### The longitudinal speed of sound of crystals of space group R-3m that contain carbon: picking a crystal that meets a target

Our goal is a crystal with a longitudinal speed of sound of 10.17 km/s, allowing 0.20 km/s either way. There are 10 crystals of space group R-3m that contain carbon to choose from, and each calculation, done with PET-OMAD-S in UPET, covers one of them.

Earlier calculations give the mean nearest-neighbour distance for each candidate, as listed here.

```
candidate  mean nearest-neighbour distance (Å)
ZnB12C2                                   1.67
Ta2Nb3C5                                  2.22
HfTaC2                                    2.24
ZrTaC2                                    2.25
Al4C3                                     1.97
TiTaC2                                    2.18
Hf2AlC                                    2.43
Hf5C2N3                                   2.26
Hf4TaC5                                   2.28
AlB12C2                                   1.67
```

Earlier results for crystals of space group R-3m that contain carbon show that those with a larger mean nearest-neighbour distance mostly have a lower longitudinal speed of sound. We use this to guide the choice.

Our first calculation is for Hf4TaC5, and it gives a longitudinal speed of sound of 5.96 km/s.

This is too low, so a crystal with a smaller mean nearest-neighbour distance is chosen next: Al4C3, with a mean nearest-neighbour distance of 1.97 Å. It gives 10.08 km/s.

So this crystal is the one we were looking for.